The task is to find, among 13 crystals of space group P-3m1, one with a density of 3.88 g/cm³, to within 0.30 g/cm³. Each candidate needs its own PBEsol calculation in the unnamed code.

You start from the known mean atomic masses of the candidates, listed below.

| candidate | mean atomic mass (u) |
|---|---|
| Ti2VC3 | 30.5 |
| SrCaO2 | 39.9 |
| LaScAl2O6 | 33.4 |
| Y3Mg2Al | 57.1 |
| ZrTi2N3 | 38.2 |
| Ti4Al2CN | 33.9 |
| Co3Ni2Ir | 81.1 |
| K2PtC2 | 59.5 |
| GaAg3 | 98.3 |
| K2RhF6 | 32.8 |
| Nb4Al2CN | 56.5 |
| TaWC2 | 97.2 |
| Al3NiCu2 | 44.5 |

The choice follows a trend from earlier results for crystals of space group P-3m1. Where the mean atomic mass is higher, the density is mostly higher as well.

First you compute GaAg3 and get 9.87 g/cm³. Too high, so you choose Nb4Al2CN, whose mean atomic mass is lower at 56.5 u. The calculation gives 6.66 g/cm³. The result lies above the target. You move to a lower mean atomic mass and pick ZrTi2N3 (38.2 u), which yields 6.26 g/cm³. That is too high, so the next candidate has a lower mean atomic mass: K2RhF6, with 32.8 u. It gives 3.73 g/cm³. The value is close enough to 3.88 g/cm³, so this crystal is the answer.